Goal: find the biaxial strain in the (001) plane at which FeCoTe2 (Imm2) has a volume per atom of 17.6 Å³ (±0.1 Å³). All runs used PBEsol in the unnamed code. Runs are only available at -1.2, 0, +1.2 and +2.4 %.

At 0 % the result is 17.1 Å³.

The value is too low, and since stretching a crystal usually gives it more volume, the next run uses +1.2 %. It gives 17.4 Å³.

Drawing a straight line through the last two results gives about +2.0 %. At +2.4 %, the closest setting, the result is 17.6 Å³.

That meets the target of 17.6 Å³ within the tolerance, so no further runs are needed.